Our aim is a crystal with a longitudinal speed of sound of 6.5 km/s, within 0.1 km/s, among 10 crystals of space group Fm-3m. We calculate candidates one after the other with MACE-MPA-0 in MACE.

Earlier calculations give the volume per atom for each candidate, as the table lists.

| candidate | volume per atom (Å³) |
|---|---|
| Ca2TiReO6 | 12.1 |
| LiRePb2O6 | 12.9 |
| Rb2SeBr6 | 35.9 |
| K2TaRuO6 | 12.7 |
| NaNdTa2O6 | 12.9 |
| BaCa3 | 46.4 |
| BaSrRu2O6 | 13.0 |
| NaScTa2O6 | 12.6 |
| Ca6Sb2AsN | 27.2 |
| PaBa2YO6 | 17.5 |

Among crystals of space group Fm-3m, a larger volume per atom mostly goes with a lower longitudinal speed of sound, according to earlier results. The search uses this to pick candidates.

For Ca2TiReO6, the first candidate, we get 7.1 km/s. We are above the target and move to a larger volume per atom: PaBa2YO6, at 17.5 Å³, yields 5.5 km/s. The linear estimate through the last two points is a volume per atom of 14.1 Å³. The nearest candidate still open is BaSrRu2O6, with 13.0 Å³. The result is 6.1 km/s. The result is too low, so we move to a crystal with a smaller volume per atom: NaScTa2O6, with 12.6 Å³. It gives 6.5 km/s. This crystal meets the criterion, and the search closes.